I wanted the biaxial strain in the (001) plane at which Cd3Te2S (Cm) has a strain normal to the plane of -2.0 %, to within 0.2 %. To find it, I ran PBE in GPAW 26.7.0. Runs are possible at -2.4, -1.2, +1.2 and +2.4 % and at no other settings.

Starting at -1.2 %, I get 1.1 %.

The result so far is too high. Since a crystal that is stretched in a plane usually gets thinner across it, I moved to +2.4 %, which gives -1.9 %.

This meets the target of -2.0 % within the tolerance, and I stopped after two runs.